**The density of GaAs (zinc blende) as a function of strain along [111] under uniaxial stress: locating a target value**

Using GFN1-xTB in tblite, we search for the strain along [111] under uniaxial stress at which the density of GaAs (zinc blende) equals 4.95 g/cm³, give or take 0.01 g/cm³. Calculations are available only at 0, +1.2, +2.4 and +3.6 %, so the answer has to be one of these settings.

The first run, at 0 %, gives 4.98 g/cm³. +2.4 % is the next choice: the value is too high, and stretching a crystal usually lowers its density. It yields 4.92 g/cm³. A linear estimate based on the last two results gives about +1.2 %. The closest setting available is +1.2 %, and there the result is 4.95 g/cm³. This lies within the tolerance, so 4.95 g/cm³ counts as reached after three runs in total.